Sought is the crystal among 10 crystals of space group Cm with a density of 5.17 g/cm³, within 0.10 g/cm³. The density is calculated one candidate at a time with vdW-DF-C09 in SIESTA.

The mean atomic mass, already known for each candidate, is listed below.

| candidate | mean atomic mass (u) |
|---|---|
| AlB3As2P2 | 34 |
| GaB3PN3 | 22 |
| Al2Ga2In4Sb3As5 | 87 |
| TiSn2TeSeS4 | 69 |
| ZrHf2Se3S3 | 87 |
| Si2Ge2C | 43 |
| Al3B3Sb2N4 | 34 |
| ZrWN | 96 |
| MgZnCd2S4 | 55 |
| YAl3P2N2 | 32 |

For crystals of space group Cm, earlier calculations indicate that the density is mostly higher where the mean atomic mass is higher. Candidates are selected with this in mind.

For TiSn2TeSeS4, the first candidate, the density comes out as 4.73 g/cm³. The result is too low. Al2Ga2In4Sb3As5, whose mean atomic mass is higher at 87 u, follows and gives 5.10 g/cm³. This matches 5.17 g/cm³ within the tolerance, so the search is concluded with this crystal.